Runs with r2SCAN in the unnamed code are used to find the biaxial strain in the (001) plane at which Ca3SiSe (Imma) reaches a band gap of 0.671 eV. A deviation of up to 0.010 eV is accepted. Runs are possible only at -3, -2, -1 and 0 %.

The first run, at 0 %, gives 0.711 eV. The first run at an extreme setting gave a value that was too high. This leaves settings on one side only. We therefore try −1 %. The result is 0.650 eV. The search ends without a match. Settings −1 % and 0 % are neighbours, and 0.671 eV falls between their results. Neither lies within the tolerance. Closest is −1 %, which gives 0.650 eV. Interpolating between the two results gives about −0.7 %.